**Searching films with (10-11) faces for a given surface energy**

One candidate at a time, PBEsol calculations in VASP give the surface energy of 15 films with (10-11) faces until one reaches 0.69 J/m², within 0.09 J/m². Earlier calculations give the mean nearest-neighbour distance of each candidate:

| candidate | crystal structure | film | mean nearest-neighbour distance (Å) |
|---|---|---|---|
| FeNi(10-11) | R-3m | 6.4 Å | 2.41 |
| Fe2O3(10-11) | R-3c | 7.8 Å | 1.83 |
| Sn4As3(10-11) | R-3m | 10.6 Å | 2.75 |
| Cu3Pt2(10-11) | R-3m | 4.6 Å | 2.45 |
| AlGaO3(10-11) | R-3 | 16.1 Å | 1.85 |
| BaCd2Sb2(10-11) | P-3m1 | 3.7 Å | 2.93 |
| MgAl2(10-11) | P-3m1 | 10.1 Å | 2.83 |
| CaSi2(10-11) | R-3m | 6.5 Å | 2.56 |
| Fe2Ni(10-11) | CdI2 type | 7.9 Å | 2.38 |
| CaZn2Sb2(10-11) | P-3m1 | 10.2 Å | 2.72 |
| AlAg4(10-11) | R-3m | 7.5 Å | 2.71 |
| Ni(10-11) | hcp | 3.7 Å | 2.36 |
| La2O3(10-11) | P-3m1 | 11.8 Å | 2.27 |
| TaN(10-11) | P-62m | 9.7 Å | 2.04 |
| Al4Cd(10-11) | R-3m | 10.0 Å | 2.75 |

In earlier results on films with (10-11) faces, mean nearest-neighbour distances and surface energies mostly move in opposite directions: a larger mean nearest-neighbour distance, a lower surface energy. That guides the choice.

Starting with Ni(10-11) gives 2.40 J/m². Above target, so BaCd2Sb2(10-11) is chosen for its larger mean nearest-neighbour distance of 2.93 Å. It yields 0.40 J/m². A straight line through the last two results puts the target at a mean nearest-neighbour distance of about 2.85 Å. Closest among those left is MgAl2(10-11) (2.83 Å), which gives 0.81 J/m². No match was found. Given the rule that guided the search and the values found so far, the mean nearest-neighbour distance of the wanted crystal should fall between 2.83 Å and 2.93 Å. Every untried candidate lies outside that range. The nearest value came from MgAl2(10-11), at 0.81 J/m².